Screening crystals that contain tin by their elastic constant C13

Our task is to find a crystal. It should have an elastic constant C13 of 23.8 GPa, within 3.0 GPa. The candidates are 9 crystals that contain tin, and we calculate them one by one with PET-OMat-S+D3(BJ) in UPET.

For each candidate, the volume per atom has been calculated before. These values are collected below.

| candidate | structure | volume per atom (Å³) |
|---|---|---|
| Si7SnC8 | P3m1 | 10.93 |
| Cu2SnPbSe4 | I-4 | 26.40 |
| SnO2 | rutile | 12.42 |
| ZrVSnS6 | P3m1 | 20.38 |
| Ge3Sn3N8 | R3 | 13.24 |
| Sn4SeS7 | P3m1 | 23.06 |
| GeSn3Se6S2 | P-3m1 | 23.98 |
| SnPbI6 | R3 | 40.95 |
| Hf2AgIrSn2 | R3m | 21.43 |

For crystals that contain tin, a larger volume per atom mostly goes with a lower elastic constant C13. Earlier results show this. It helps us pick the next candidate.

Our first choice is Sn4SeS7. For it we obtain 10.7 GPa.

This result is too low. So we pick a crystal with a smaller volume per atom. We choose ZrVSnS6, whose volume per atom is 20.38 Å³. It gives 13.3 GPa.

The result is below what we want. We turn to SnO2, which has a smaller volume per atom of 12.42 Å³. Its calculation gives 133.5 GPa.

The value lies above the target. The next candidate should have a larger volume per atom. Ge3Sn3N8 has 13.24 Å³, and it gives 67.9 GPa.

This search ends without finding the wanted crystal. The results so far narrow the volume per atom down to a range. The search rule narrows it in the same way. That range runs from 13.24 Å³ to 20.38 Å³. No untried candidate has a volume per atom inside it. The closest we came was ZrVSnS6, at 13.3 GPa.